### Tuning the volume per atom of CuInS2 (I-42d) by biaxial strain in the (100) plane

We want the biaxial strain in the (100) plane at which CuInS2 (I-42d) has a volume per atom of 20.42 Å³, to within 0.02 Å³. The runs below use WC in GPAW. For this question, the choice is limited to -3, -2, -1 and 0 %, since those are the only settings at which runs are possible.

A first calculation at 0 % returns 20.85 Å³. At this point the result is too high. It is known that stretching a crystal usually gives it more volume. Following that, the next run uses -2 %, and the value there is 20.57 Å³. Fitting a straight line to the last two runs gives about -3.1 %. The nearest available setting, -3 %, yields 20.42 Å³. This is acceptably close to the target of 20.42 Å³, so the search is complete.